## Which pressure brings Cd4SeS3 (Cm) to the desired lattice parameter a

The question was at which pressure the lattice parameter a of Cd4SeS3 (Cm) comes to 14.989 Å, within 0.020 Å. I answered it by calculations with PBE+D3(BJ) in GPAW 26.7.0. Only the settings 0, 2, 4 and 6 GPa can be run, and no values in between.

I began at 0 GPa, which gave 15.436 Å. With the result too high, I relied on the fact that pressure usually shortens the lattice parameters. That points towards 4 GPa, which gave 15.134 Å. Drawing a straight line through the last two results, one arrives at about 5.9 GPa. The closest setting available is 6 GPa, and it gave 14.988 Å. As this is within the tolerance, no further runs were needed. The search took three runs in total.